### Share of S replaced by Se as a control on the volume per atom of SiS2 (CdI2 type)

My aim in this section is to find the share of S replaced by Se at which SiS2 (CdI2 type) attains a volume per atom of 21.3 Å³, to within 0.3 Å³. The calculations were done with rVV10, using the unnamed plane-wave code. The available data are limited to the settings 0, 25, 50, 87.5 and 100 %.

The run at 100 %, with which I began, gives 22.3 Å³. I began at one end of the range of settings, and the result there was too high. All remaining candidates lie on the opposite side, so the second run uses 50 %. It gives 20.5 Å³.

A straight line through the last two runs reaches the target at about 72 %. The nearest available setting is 87.5 %, and there I obtain 21.9 Å³. The closest I can get is 87.5 %, which gives 21.9 Å³. The target of 21.3 Å³ lies between the results for 50 % and 87.5 %, neighbouring settings with no other available setting between them, and neither is within the tolerance. Joining the two results by a straight line, I find the target at about 71 %.

The following table gathers the runs described above in the order in which they were made.

| share replaced (%) | volume per atom (Å³) |
|---|---|
| 100 | 22.3 |
| 50 | 20.5 |
| 87.5 | 21.9 |